**Which of the crystals of four elements meets the mean nearest-neighbour distance requirement**

We calculate the mean nearest-neighbour distance of 11 crystals of four elements one by one with PET-OMat-S in UPET until one lands within 0.03 Å of 2.14 Å. We have the mean atomic mass for all candidates in advance, as listed here.

```
candidate          mean atomic mass (u)
K2TaVO6 (P4mm)                       41
RbScCuN2 (P-4m2)                     44
Mg2Pb3Se2S3 (R3m)                    92
K2WSnO6 (Fm-3m)                      48
BaAlGeF (P4/nmm)                     64
TaWMoP3 (Amm2)                       92
Hf2NiRuSi2 (R-3m)                    95
GaB3P2N2 (P3m1)                      24
B3SbAsP (Imm2)                       43
HfV2MoO8 (C222)                      42
MgGaB2C2 (Pmm2)                      23
```

Within crystals of four elements, a higher mean atomic mass mostly means a larger mean nearest-neighbour distance, as earlier results show. This trend steers the selection.

The search begins with BaAlGeF. Its mean nearest-neighbour distance comes out at 2.65 Å.

Above target. Next comes GaB3P2N2, with a lower mean atomic mass (24 u), and the result is 1.81 Å.

The straight line through the two latest results hits the target near a mean atomic mass of 40 u. K2TaVO6, at 41 u, is the nearest remaining choice and returns 2.03 Å.

From the last two results, a linear estimate gives a mean atomic mass of about 50 u. The closest candidate left is K2WSnO6 (48 u), which gives 2.15 Å.

That result matches the target within the tolerance, and this crystal is the one the search looks for.